**Finding the share of O replaced by S that gives Ge2SnO6 (C2) a chosen volume per atom**

We searched for the share of O replaced by S that gave Ge2SnO6 (C2) a volume per atom of 24.3 Å³, within 0.3 Å³. The calculations used r2SCAN in VASP. Runs were possible only at 0, 33.3, 66.7, 83.3 and 100 %.

The search began at 100 %, which gave 24.8 Å³. The first run had used the setting at one end of the range. Its result was too high. Only settings on one side were left. The next was 83.3 %. It gave 23.5 Å³. Results for the neighbouring settings 83.3 % and 100 % bracketed the target of 24.3 Å³. Neither was close enough. The best was 100 %, with 24.8 Å³. A straight line between the two results hit the target at about 94 %. No setting was found.